For WMoS4 (P-6m2), the pressure was sought at which the calculated band gap equals 1.08 eV within 0.01 eV. All runs used G0W0@PBE in VASP 6.6.1. All crystal structures were relaxed beforehand with PBE+D3(BJ). Runs are restricted to 0, 0.5, 1 and 1.5 GPa.

A value of 1.20 eV is obtained in the first run, at 0 GPa. Here the opening run sat at a limit of the range and came out too high. The search therefore turns to the remaining side, where 0.5 GPa gives 1.16 eV. A straight line through the last two runs reaches the target at about 1.50 GPa. The nearest available setting is 1.5 GPa, which gives 1.08 eV. This lies within the tolerance, so the search ends here.